# Share of Sr replaced by Ca needed for a given mean nearest-neighbour distance in SrS (rock salt)

We search for the share of Sr replaced by Ca that brings the mean nearest-neighbour distance of SrS (rock salt) to 2.9806 Å. The tolerance is 0.0080 Å. All runs use PBEsol in Quantum ESPRESSO 7.5. The runs are limited to 0, 25, 50, 75 and 100 %.

A run at 75 % comes first. It gives 2.8637 Å.

This lies below the target. A second run at 100 % should show which way to go. It yields 2.8158 Å.

The last two runs, joined by a straight line, hit the target near 14 %. The closest available setting is 25 %, which gives 2.9472 Å.

A straight line through the last two runs reaches the target at about 6 %. The nearest available setting is 0 %. It gives 2.9841 Å.

This is close enough to the target of 2.9806 Å. The search is complete.